**Finding the strain along [001] under uniaxial stress at which La2NiO4 (I4/mmm) reaches a set density**

Calculations with SevenNet-l3i5 in SevenNet determine at which strain along [001] under uniaxial stress the density of La2NiO4 (I4/mmm) reaches 6.82 g/cm³, to within 0.01 g/cm³. Calculations are available only at 0, +1.5, +3 and +4.5 %.

At 0 %, the first run yields 6.92 g/cm³.
The current value is too high, and stretching a crystal usually lowers its density. This points to +3 % as the next setting. It gives 6.85 g/cm³.
A straight line through the two latest results meets the target near +4.3 %, so the next run uses +4.5 % and gives 6.82 g/cm³.
That result meets the target of 6.82 g/cm³ within the tolerance. The search stops after three runs.